At which biaxial strain in the (001) plane does the volume per atom of MgZnSe2 (P-4m2) reach 24.693 Å³, within 0.020 Å³? This is answered here by calculations with r2SCAN in VASP. For reference, the available settings are 0, +0.75, +1.5 and +2.25 %, and no others.

The search starts at 0 %, with a result of 24.421 Å³. A value that is too low calls for a change of setting, and stretching a crystal usually gives it more volume. The next choice is +1.5 %, with a result of 24.698 Å³. With this, the target of 24.693 Å³ is reached within the tolerance, and no further runs are needed.